The aim was to find the share of Rh replaced by Co for which Rh (fcc) has a volume per atom of 14.1 Å³, to a tolerance of 0.2 Å³. Calculations were carried out with MACE-MPA-0 in MACE 0.3.16. Runs are available at 0, 25, 50, 75 and 100 % and at no other settings.

An initial calculation at 100 % returned 10.9 Å³. The result at the limiting setting was too low, which left a single direction open for the search. The value obtained with 75 % was 12.0 Å³. A straight line through the last two points reaches the target at about 27 %. The nearest available setting is 25 %, which gave 13.6 Å³. From a linear estimate through the last two runs, the target should be reached at roughly 9 %. At 0 %, the closest accessible setting, the value was 14.1 Å³. With this value inside the tolerance, the search was concluded.